Problem: find the biaxial strain in the (001) plane for which the volume per atom of CoNiSi4 (C2/m) equals 12.71 Å³ within a tolerance of 0.02 Å³. Calculations use LDA in CP2K. Consider only 0, +1, +2 and +3 %, since runs at any other setting are not possible here.

The run at 0 % returns 12.32 Å³. With the value too low, the next setting is chosen on the side indicated by the fact that stretching a crystal usually gives it more volume. This is +2 %, and the result is 12.58 Å³. From the last two runs, a linear estimate gives +3.0 %. The run at the nearest setting, +3 %, yields 12.71 Å³. Since this agrees with the target 12.71 Å³ within the tolerance, the search stops here.